**Finding a crystal of the right net spin moment per atom among crystals that contain aluminium**

The task is to find which of 12 crystals that contain aluminium has a net spin moment per atom of 0.50 μB, within 0.06 μB. The net spin moment per atom is calculated for one candidate at a time, with WC in SIESTA 5.4.2. All structures had been relaxed with PBEsol before the properties were calculated with a different method. The following table gives the density of states near the Fermi level of every candidate, as found in earlier calculations.

| candidate | structure | DOS within 0.2 eV of the Fermi level (states/eV per atom) |
|---|---|---|
| AlFe7 | I4/mmm | 1.037 |
| AlFe3 | Fm-3m | 0.842 |
| La2AlRuO6 | Fm-3m | 0.393 |
| Al3Co3Ni2 | P4mm | 0.961 |
| La2AlRuO6 | P4/mmm | 0.355 |
| La2AlFeO6 | P4/mmm | 0.253 |
| AlNi3 | Cu3Au type | 0.949 |
| MnAlFeAs | P2_1 | 0.582 |
| AlCo2Cu2 | Imm2 | 0.655 |
| CrAlCo2 | Heusler | 0.956 |
| Ti4CrAlN2 | P-6m2 | 0.643 |
| VAlCo2 | Heusler | 0.520 |

Among crystals that contain aluminium, a higher density of states near the Fermi level has mostly gone together with a larger net spin moment per atom in earlier results. This trend, which we apply only within crystals that contain aluminium, guides our choice.

We start with AlFe3 and obtain a net spin moment per atom of 1.49 μB. The value is too high. A lower density of states near the Fermi level should help, so we take La2AlRuO6 (Fm-3m), whose density of states near the Fermi level is 0.393 states/eV per atom, and obtain 0.07 μB. On a straight line through the last two points, the target corresponds to a density of states near the Fermi level of about 0.529 states/eV per atom. We therefore take VAlCo2, whose density of states near the Fermi level of 0.520 states/eV per atom is the closest left, and obtain 0.50 μB. This is the crystal we were looking for, so the search ends here after three runs.